### Which of the crystals that contain germanium has the wanted effective electron mass

So here's the problem: of 13 crystals that contain germanium, which one has an effective electron mass of 0.179 mₑ, to within 0.020 mₑ? We'll compute the effective electron mass one candidate at a time, with LDA in SIESTA. Before these calculations, the crystal structures had already been relaxed with PBE.

So before starting, here is the band gap of each candidate, as found in earlier calculations.

| candidate | band gap (eV) |
|---|---|
| Zn4SiGe3N8 (P1) | 2.04 |
| HfGe2SnO8 (I-4m2) | 1.78 |
| ZrTiGe2O6 (P4/mmm) | 0.93 |
| SiGeSn2O8 (Pmmm) | 0.65 |
| SiGe3Sn4O16 (Pmm2) | 0.71 |
| Si2Ge3 (R3m) | 0.35 |
| Si2GeO6 (C2) | 4.16 |
| HfZnCdGeO6 (R3) | 2.26 |
| ZrSi2GeO8 (P2/m) | 1.22 |
| ZrHfSiGeO8 (I-4) | 3.86 |
| MgZnGe2O6 (Pmc2_1) | 2.09 |
| HfGeO4 (P-4m2) | 0.80 |
| Cs2GePbCl6 (P4/mmm) | 1.28 |

We can lean on what is known for crystals that contain germanium. There, those with a larger band gap have mostly shown a larger effective electron mass, and this guides the choice.

Let's begin with ZrHfSiGeO8. Its effective electron mass is 1.536 mₑ. Since that's too high, we look for a smaller band gap. For Si2Ge3 the band gap is 0.35 eV, and the result is 0.047 mₑ. A straight line through the last two results puts the target at a band gap of about 0.66 eV. Of the crystals left, SiGeSn2O8 comes nearest with 0.65 eV, and it gives 0.189 mₑ. Since the result is within the tolerance of the target value, this is the crystal we wanted.